The target is a c-axis lattice thermal conductivity at 300 K of 5.0 W/(m K) for CaClF (P4/nmm), within 0.2 W/(m K). To find the pressure that gives it, runs with PET-OMAD-S+D3(BJ) in UPET were made. Only the following settings are available for the runs: 0, 2, 4 and 6 GPa.

The first run, at 6 GPa, gives 6.3 W/(m K). Because the opening run already used the outermost setting and came out too high, the search could move in one direction only. The next run used 2 GPa, with the result 3.9 W/(m K). A straight line through the last two runs reaches the target at about 3.8 GPa. The nearest available setting is 4 GPa, which gives 5.1 W/(m K). With this, the search is complete after three runs.